# Finding the biaxial strain in the (11-20) plane that gives SiGe (R-3m) the wanted mean nearest-neighbour distance

This section looks for the biaxial strain in the (11-20) plane that brings the mean nearest-neighbour distance of SiGe (R-3m) to 2.368 Å within 0.001 Å. Each run is a Tersoff calculation in LAMMPS 22 Jul 2025. You can pick from -1.5, -1, -0.5 and 0 %, and no other settings are possible for the runs.

We start at 0 % and get 2.376 Å.

The result so far is too high. Since stretching a crystal usually moves its atoms apart, the next run uses -1 %, which gives 2.360 Å.

From the last two runs, a linear estimate puts the target at roughly -0.50 %. We run at -0.5 %, as close as we can get, and obtain 2.368 Å.

That is close enough to 2.368 Å, and the search ends after three runs.

The table below lists every run described above, in the order in which it was made.

```
strain (%)  mean nearest-neighbour distance (Å)
0                                         2.376
-1                                        2.360
-0.5                                      2.368
```